Picking from crystals that contain phosphorus by minimum direct gap

Search among 11 crystals that contain phosphorus for a minimum direct gap of 1.119 eV, tolerance 0.050 eV. Each candidate run separately with LDA in Quantum ESPRESSO. Relaxation was done separately, with r2SCAN.

Table of candidates with their known mean atomic mass:

| candidate | structure | mean atomic mass (u) |
|---|---|---|
| B6AsP5 | Cm | 25 |
| B3P2N | Cmc2_1 | 18 |
| AlGa5As2P4 | Cm | 54 |
| Al6AsP5 | Cm | 33 |
| HfP2S6 | Fdd2 | 48 |
| Ga4As3P | P-43m | 67 |
| Ga6AsP5 | Cm | 54 |
| In6AsP5 | Cm | 77 |
| InSiP | R3m | 58 |
| Al7As6P | R3m | 48 |
| Ga5As4P | Imm2 | 68 |

For crystals that contain phosphorus, a higher mean atomic mass mostly goes with a smaller minimum direct gap. That is from earlier results. We use it to pick the next candidate. First candidate: Ga4As3P. Minimum direct gap: 0.553 eV. Too low a result points to a lower mean atomic mass, and HfP2S6, at 48 u, is calculated next, yielding 2.290 eV. Linear estimate: mean atomic mass near 61 u. Nearest remaining candidate is InSiP, at 58 u. Got 0.686 eV. Under target, so lower mean atomic mass next. Candidate AlGa5As2P4, mean atomic mass 54 u. Result: 1.139 eV. So this crystal meets the target of 1.119 eV. Search finished after four runs.